## Search among crystals of space group R-3m for a target elastic constant C33

Here, 11 crystals of space group R-3m are candidates, and the task is to find one whose elastic constant C33 is 311.94 GPa, within 7.00 GPa. Elastic constant C33 is calculated for each in turn with rigid-ion Morse in LAMMPS.

Earlier calculations give the mean nearest-neighbour distance for each candidate, as listed below.

```
candidate   mean nearest-neighbour distance (Å)
Co2Ni3O5                                  2.104
CaZn3O4                                   2.141
Zn2Ni3O5                                  2.090
AlCuO2                                    1.859
Mg2ScAl3O8                                1.942
SrCaO2                                    2.451
Mg3Zn2O5                                  2.101
TiSiO4                                    1.675
SrMgO2                                    2.292
ZrTiO4                                    2.136
NiO                                       2.095
```

Guiding the choice here is a trend from earlier results for crystals of space group R-3m, in which a larger mean nearest-neighbour distance mostly comes with a lower elastic constant C33.

First, ZrTiO4 is calculated, giving 343.93 GPa.

CaZn3O4 follows, as its mean nearest-neighbour distance of 2.141 Å is larger and the last result was too high. The result is 310.02 GPa.

That value lies within the tolerance, and the search among crystals ends here after two runs.